This search finds the biaxial strain in the (0001) plane for which the volume per atom of NbAl10W (P312) equals 16.244 Å³ within 0.040 Å³. Calculations: PBE, GPAW 26.7.0. The available settings are -1.5, -0.75, 0, +0.75 and +1.5 %. No other settings can be run.

First run: -1.5 %, giving 15.552 Å³. The current value is too low, and stretching a crystal usually gives it more volume. We therefore try 0 % and get 15.916 Å³. A linear estimate from the last two runs points to about +1.35 %. We run the nearest setting, +1.5 %, and get 16.265 Å³. The result meets the tolerance. We stop here.

All runs described above are listed here in order.

| strain (%) | volume per atom (Å³) |
|---|---|
| -1.5 | 15.552 |
| 0 | 15.916 |
| 1.5 | 16.265 |